Using PBEsol in VASP 6.6.1, runs at several settings of biaxial strain in the (001) plane are made until the mean nearest-neighbour distance of Zn3CdHgSe5 (Imm2) lies within 0.0010 Å of 2.4956 Å. At settings other than 0, +1, +2 and +3 %, no runs are possible.

The first run, at +2 %, gives 2.5029 Å. The value so far is too high. Since stretching a crystal usually moves its atoms apart, the next setting is +1 %, which gives 2.4963 Å. Here the result meets the target of 2.4956 Å within the tolerance, and the search is finished.